Setting the density of CdRh2Pb3 (Fmm2) through the share of Pb replaced by Ge

The goal is a density of 10.6 g/cm³ for CdRh2Pb3 (Fmm2), within 0.2 g/cm³. We look for the share of Pb replaced by Ge that gives it. The runs use PBE in Quantum ESPRESSO. Nothing between the listed points is computed. The available settings are 0, 33.3, 66.7 and 100 %.

The first run is at 100 %. It gives 8.7 g/cm³. At the extreme setting used first, the computed value is too low. The remaining settings lie on a single side, and 66.7 % is taken next. It gives 9.9 g/cm³. From a straight line through the last two runs, the target sits at roughly 47 %. Running at 33.3 %, the closest option, gives 10.7 g/cm³. That result falls inside the tolerance. The search ends here, with three runs in total.